Target: a volume per atom of 6.9 Å³, within 0.7 Å³, among 14 crystals of space group P-43m. Each candidate is calculated separately with SevenNet-0 in SevenNet.

Each candidate is listed with its mean atomic mass, which is already known.

| candidate | mean atomic mass (u) |
|---|---|
| Ti4Ni3PtGe4 | 71.10 |
| Al4Sb3As | 68.52 |
| Ge3Sn4C | 88.09 |
| GaAl3N4 | 25.84 |
| Be4S3O | 18.53 |
| Ti4H7F | 18.13 |
| Ga3BP4 | 42.98 |
| Y3ZnTlP4 | 73.37 |
| Be4Se3O | 36.12 |
| Be4Te3O | 54.36 |
| GaIn3As4 | 89.23 |
| Zn3CdSe4 | 78.05 |
| TaSi3Ge4 | 69.47 |
| Li2Zn3Te4 | 80.05 |

For crystals of space group P-43m, earlier results indicate that the volume per atom is mostly larger when the mean atomic mass is higher. This is used to select candidates.

1. The first candidate is Be4Se3O. Its volume per atom comes out as 14.3 Å³.
2. This is too high, so a crystal with a lower mean atomic mass is next: Ti4H7F, with a mean atomic mass of 18.13 u. It gives 7.4 Å³.

This crystal satisfies the tolerance for the target value 6.9 Å³, which ends the search after two runs.